You wanted to know at which biaxial strain in the (0001) plane AlGaInP3 (P3m1) has a minimum direct gap of 1.30 eV, to within 0.01 eV. I ran PBE in GPAW at several settings to find out. Before these calculations, I relaxed the structures with PBEsol. Keep in mind that the calculations can only be done at -2, -1, 0, +1 and +2 %.

At 0 %, the first result was 1.18 eV. Too low, but with only one run I couldn't tell which way to move. A second run at +1 % gave 1.11 eV. From a linear estimate through the last two runs, the target should be at about −1.7 %. At −2 %, the nearest available setting, the result was 1.29 eV. This lands close enough to the target of 1.30 eV, and the search ended after three runs.

The table that follows lists the same runs again, in the order in which they were made.

```
strain (%)  minimum direct gap (eV)
0                              1.18
1                              1.11
−2                             1.29
```